Searching among films with (110) faces for a chosen maximum atomic spin moment

The aim is to find which of 16 films with (110) faces has a maximum atomic spin moment of 0.752 μB, within 0.100 μB. The maximum atomic spin moment is calculated with PBE in VASP, one candidate at a time.

Previous calculations supply the density of states near the Fermi level of all candidates, as shown in the table below.

```
candidate       crystal structure                     film  DOS within 0.2 eV of the Fermi level (states/eV per atom)
Ni(110)                         –   9 Å, Ni at the surface                                                       1.90
Fe2Ni(110)                 I4/mmm                    3.5 Å                                                       1.13
Co3NiB2(110)                 Fmm2                    5.4 Å                                                       1.08
CoCu2(110)               fluorite                    3.9 Å                                                       1.28
NiPd(110)                  P4/mmm                   11.5 Å                                                       1.67
Ta5Fe4Ni6(110)                  –  11 Å, Fe at the surface                                                       0.90
CoNiCu(110)                  I4mm                    3.5 Å                                                       1.13
AlFe3(110)                  Fm-3m                    4.1 Å                                                       0.80
Al2FeNi3(110)                   –  12 Å, Fe at the surface                                                       0.68
FePd3(110)                   Pmmm                    6.7 Å                                                       1.01
ScTaFeCo(110)                P4mm                    4.3 Å                                                       1.10
Ni5Pt(110)                   Pmmm                    4.2 Å                                                       1.89
Mn2CdO3(110)                    –   9 Å, Cd at the surface                                                       0.55
MnCo2Pd(110)                 P4mm                    3.9 Å                                                       1.17
MnNi(110)                  P4/mmm                   10.2 Å                                                       0.67
FeNi2Pt(110)                 Pmmm                    6.4 Å                                                       1.04
```

In earlier results for films with (110) faces, candidates with a higher density of states near the Fermi level have mostly had a smaller maximum atomic spin moment. This is used here to narrow the choice. For MnNi(110), the first candidate, the result is 3.757 μB. Since the last result is too high, NiPd(110) is chosen next for its higher density of states near the Fermi level of 1.67 states/eV per atom. The calculation gives 0.869 μB. To bring the value down toward the target, we move to a higher density of states near the Fermi level with Ni5Pt(110), whose density of states near the Fermi level is 1.89 states/eV per atom. Its result is 0.742 μB. Ni5Pt(110) meets the target of 0.752 μB with 0.742 μB, after three runs.